Among 11 crystals that contain zinc, the question is which has a formation energy of −1.59 eV/atom, within 0.05 eV/atom. To answer it, candidates are calculated in turn with PBEsol in Quantum ESPRESSO 7.5. The table below lists the mean nearest-neighbour distance of each candidate, taken from earlier calculations.

```
candidate	structure	mean nearest-neighbour distance (Å)
ZnAg3	Cu3Au type	2.83
ZnIn2S4	spinel	2.43
ZnSnO3	C2/m	1.97
MgZn2SeS2	P3m1	2.35
SrZn2N2	P-3m1	2.21
Zn3PbS4	Pm-3m	2.64
Zn5CdTe3Se3	P31m	2.51
TiZnO3	R-3c	1.93
Zn3SO2	Cmc2_1	2.04
Zn2CdHgS4	R3m	2.39
MgZn3S4	Pm-3m	2.53
```

Within crystals that contain zinc, the formation energy has mostly been higher where the mean nearest-neighbour distance is larger, according to earlier results. This rule, limited to crystals that contain zinc, steers the choice of candidates.

The search starts with MgZn3S4, which gives −0.78 eV/atom.

Because this is too high, we try SrZn2N2, which has a smaller mean nearest-neighbour distance (2.21 Å), and obtain −0.39 eV/atom.

With SrZn2N2 the value moved away from the target. The mean nearest-neighbour distance is a useful guide but not a complete one, so we continue. Since the result lies above the target, we turn to a crystal with a smaller mean nearest-neighbour distance. This is TiZnO3, at 1.93 Å, and it gives −2.42 eV/atom.

The last two points, on a straight line, reach the target at a mean nearest-neighbour distance near 2.04 Å. The nearest candidate still untried is Zn3SO2 (2.04 Å), which gives −1.22 eV/atom.

Joining the last two results by a straight line, the target falls at a mean nearest-neighbour distance of roughly 2.01 Å. Among those left, ZnSnO3 with 1.97 Å is nearest, and its result is −1.60 eV/atom.

This crystal is the one that was looked for, so the search ends here.